# ZnGeN2 (Pna2_1): adjusting thickness of a film with (100) faces to reach a chosen surface energy

We look for the thickness of a film with (100) faces that gives ZnGeN2 (Pna2_1) a surface energy of 1.755 J/m², to within 0.002 J/m², using PBEsol in VASP 6.6.1. The only settings we can calculate are 5.4, 8.2, 10.9 and 13.6 Å.

We begin with 5.4 Å, which yields 1.579 J/m². Since the first run already uses an extreme setting and its value is too low, the search can only move one way. 10.9 Å is next and gives 1.755 J/m². This meets the target of 1.755 J/m², so no further runs are needed.